## Target lattice parameter a of SiGeO4 (Imm2) and the corresponding pressure

For SiGeO4 (Imm2), the pressure that brings the lattice parameter a to 5.3997 Å within 0.0030 Å was sought through calculations with PBE in VASP. Only the values 0, 2.5, 5 and 7.5 GPa can be sampled in the calculations.

The first run, at 0 GPa, gave 5.4545 Å.

The result up to this point was too high. This, together with the fact that pressure usually shortens the lattice parameters, led to 2.5 GPa being calculated next, and 5.4345 Å was obtained.

By a linear estimate, the target is reached at about 6.8 GPa. The run at the nearest setting, 7.5 GPa, yielded 5.4016 Å.

The search was concluded at 7.5 GPa, where 5.4016 Å meets the target, after three runs.